To find which of 13 films that contain magnesium has a band gap of 3.72 eV within 0.20 eV, candidates are calculated one at a time with r2SCAN in VASP. The candidates and their mean nearest-neighbour distance, as found in earlier calculations, are as follows.

| candidate | crystal structure | film | mean nearest-neighbour distance (Å) |
|---|---|---|---|
| Mg5ZnO6(100) | C2/m | 12.7 Å | 2.0933 |
| MgZnSeS(11-20) | R3m | 8.1 Å | 2.3575 |
| MgCd2Te2Se(010) | Cm | 11.2 Å | 2.6531 |
| Mg2Si(111) | antifluorite | 11.0 Å | 2.7038 |
| MgPbSe2(11-20) | R-3m | 4.1 Å | 2.6246 |
| MgCdSe2(11-20) | R-3m | 7.9 Å | 2.5956 |
| MgScGaO4(11-20) | R3m | 6.6 Å | 1.9272 |
| MgZn2O3(010) | Imm2 | 19.4 Å | 1.9447 |
| MgS2(11-20) | R-3m | 5.9 Å | 2.2220 |
| Mg2Pb(10-10) | CdI2 type | 8.8 Å | 3.0262 |
| MgZn2Te3(11-20) | P3m1 | 6.5 Å | 2.6264 |
| MgHg2Te2S(11-20) | P3m1 | 8.9 Å | 2.5980 |
| BaMg2(10-10) | P6_3/mmc | 11.3 Å | 3.3142 |

Earlier results for films that contain magnesium show that those with a larger mean nearest-neighbour distance mostly have a smaller band gap. This guides the choice of the next candidate. First, MgHg2Te2S(11-20) is calculated. Its band gap is 1.41 eV. The value falls short of the target. Next is MgZn2O3(010), which has a smaller mean nearest-neighbour distance (1.9447 Å), and it gives 2.03 eV. The result is below the target. The next candidate, MgScGaO4(11-20), has a smaller mean nearest-neighbour distance of 1.9272 Å and gives 3.79 eV. With this result the target is met, and the search among the crystals is complete.